For BaCaNb2O6 (P4/mmm), we look for the biaxial strain in the (110) plane at which the volume per atom comes to 13.669 Å³ within 0.020 Å³. All runs use PET-OMat-S and are done in UPET. Runs can be done at -1.5, -0.75, 0, +0.75 and +1.5 %, but not at any setting in between or beyond.

A first calculation at 0 % yields 13.783 Å³.

The current result is too high. Given that stretching a crystal usually gives it more volume, the setting -0.75 % is the sensible next step, and it yields 13.668 Å³.

That falls close enough to 13.669 Å³, and the search is done.